Searching crystals that contain oxygen for a chosen band gap

Among 14 crystals that contain oxygen, we looked for a crystal whose band gap came to 2.3 eV, to within 0.1 eV, running PBEsol in Quantum ESPRESSO for one candidate at a time. The table below gave the formation energy for every candidate, taken from earlier calculations.

```
candidate,formation energy (eV/atom)
Sr3Hf2PbO9 (P-3m1),-2.8606
In2GeSnO6 (R3),-1.4766
LiFeO2 (I4_1/amd),-1.6114
Si3CO8 (Cmmm),-1.8891
YAl2InO6 (R32),-2.8460
ZrSn2Pb3O9 (Amm2),-1.8368
Sr2Ca2Al6O13 (Fmm2),-3.0576
GaCuW2O8 (C2/c),-1.8882
TiFeO3 (Pnma),-2.2007
CoCuSO (Cm),-0.3719
Sr4MgTi3O10 (I-4m2),-2.8785
BaZr2SnO6 (Amm2),-2.9415
Cr3O (P-31c),-0.4474
KLa2TaO6 (P2_1/c),-3.0959
```

We relied on a trend from earlier results for crystals that contain oxygen: a higher formation energy mostly came with a smaller band gap.

We picked Si3CO8 to start with, and it came out at 2.1 eV.

With the result below the target, we chose TiFeO3, which had a lower formation energy at -2.2007 eV/atom, and got 0.0 eV.

TiFeO3 broke the rule of thumb and moved away from the target, so more than formation energy was at play. The search went on. Since the result was below the target, we moved to a lower formation energy and took Sr2Ca2Al6O13 (-3.0576 eV/atom), which gave 3.6 eV.

From the last two results, a straight line gave about -2.7482 eV/atom as the formation energy to aim for. Among the remaining crystals YAl2InO6 was closest, at -2.8460 eV/atom, and it gave 2.3 eV.

That matched the target of 2.3 eV, and the search ended after four runs.